This section searches 14 crystals that contain lead for a density of states near the Fermi level of 0.13 states/eV per atom, within 0.03 states/eV per atom. Each candidate is calculated in turn with PW91 in FLEUR. These calculations start from structures relaxed with PBEsol.

The candidates and their known mean atomic mass are listed below.

| candidate | structure | mean atomic mass (u) |
|---|---|---|
| Ca2Ga3Pb3 | P-4m2 | 114 |
| NaPb | P4/mmm | 115 |
| SnPbNCl | R3m | 94 |
| Nb2PbS | Imm2 | 106 |
| HfRuPb2O6 | Fm-3m | 79 |
| ZrNbPb2O6 | P4/mmm | 69 |
| GePb2C | P3m1 | 125 |
| AgPbAs | P4_2/mmc | 130 |
| SrMnPbBi | I4/mmm | 140 |
| ZnPbS2 | P-6m2 | 84 |
| GaCu6Pb | Pmm2 | 82 |
| VPb3 | Pm-3n | 168 |
| MnAgPtPb | F-43m | 141 |
| Ga2PbH2 | P-3m1 | 70 |

Within crystals that contain lead, the density of states near the Fermi level is mostly higher where the mean atomic mass is higher. This rule from earlier results directs the search.

The search starts with GePb2C. The result is 0.40 states/eV per atom. The result is too high. So the search turns to a lower mean atomic mass. The choice is SnPbNCl, at 94 u. Its result is 0.19 states/eV per atom. By a straight line through the last two points, the target lies near a mean atomic mass of 85 u. Of the candidates left, ZnPbS2 is closest, with 84 u. It yields 0.13 states/eV per atom. The tolerance is met. The search ends after three runs.